Among 9 crystals with the antifluorite structure, we look for a band gap of 3.49 eV, within 0.04 eV. Calculations with HSE06@PBE in GPAW 26.7.0 handle one candidate at a time. The crystal structures were relaxed beforehand with PBEsol. We already know the mean atomic mass of all candidates. Here it is:

| candidate | mean atomic mass (u) |
|---|---|
| Ca2Si | 36.1 |
| K2Se | 52.4 |
| Li2Se | 31.0 |
| Rb2Se | 83.3 |
| Cs2O | 93.9 |
| Li2O | 10.0 |
| Na2O | 20.7 |
| Rb2O | 62.3 |
| Na2Se | 41.7 |

In earlier results for crystals with the antifluorite structure, those with a higher mean atomic mass mostly had a smaller band gap. This rule shapes which candidate comes next.

The search opens with Na2Se. Its band gap is 2.96 eV. This is below the target. A candidate with a lower mean atomic mass should help, and Ca2Si has one, at 36.1 u. Its result is 1.07 eV. The guide misleads here. The result for Ca2Si moved away from the target, showing that the mean atomic mass is not everything. We keep going. To bring the value up, a crystal with a lower mean atomic mass is chosen. This is Li2O (10.0 u), which gives 6.67 eV. Following a straight line through the last two points leads to a mean atomic mass of about 24.8 u. Among the remaining crystals, Na2O is closest, at 20.7 u. It yields 3.50 eV. This crystal matches 3.49 eV closely enough. The search is over.